This search looked for a crystal among 13 crystals that contain magnesium whose lattice thermal conductivity at 300 K was 78.8 W/(m K) to within 0.5 W/(m K). Each candidate was calculated separately with r2SCAN in the unnamed plane-wave code.

Values of mean atomic mass, available in advance for all candidates, are listed here.

```
candidate    structure  mean atomic mass (u)
Mg5CdS6           C2/m                  35.5
MgCd2Te3          P3m1                 105.3
MgCd4Te3Se2        R3m                 101.5
Mg2ZnCdS4         P3m1                  44.3
MgPb2SeS2        P-3m1                  97.0
Mg2Zn2TeS3        P3m1                  50.4
MgAg2SnTe4       I-42m                 108.6
Mg2ZnCdSe4        P3m1                  67.8
Mg3Zn3Se2S4       P3m1                  46.3
MgO           P4_2/mnm                  20.2
MgSe          P4_2/mnm                  51.6
MgZn4Te5         I-4m2                  92.4
Mg3ZnSi2O8        R-3m                  23.0
```

Among crystals that contain magnesium, a higher mean atomic mass had mostly gone with a lower lattice thermal conductivity at 300 K in earlier results, and the choice was guided by this.

Starting with Mg3Zn3Se2S4, the result was 11.7 W/(m K). Being too low, the value called for a crystal with a lower mean atomic mass. MgO, at 20.2 u, was chosen and gave 78.6 W/(m K). Its result lay close enough to the target of 78.8 W/(m K), so this was the crystal that was looked for.